# Finding the strain along [100] under uniaxial stress that gives ZrCl4 (P2/c) a target volume per atom

Runs with PBE+D3(BJ) in GPAW 26.7.0 are used to find the strain along [100] under uniaxial stress at which the volume per atom of ZrCl4 (P2/c) equals 27.035 Å³ within 0.030 Å³. Calculations are available only at the following settings: -2.4, -1.2, 0, +1.2 and +2.4 %.

The first run, at 0 %, gives 27.240 Å³. The value so far is too high. Since stretching a crystal usually gives it more volume, the next run moves to -2.4 %, which gives 27.017 Å³. Here the result meets the tolerance, and the search ends.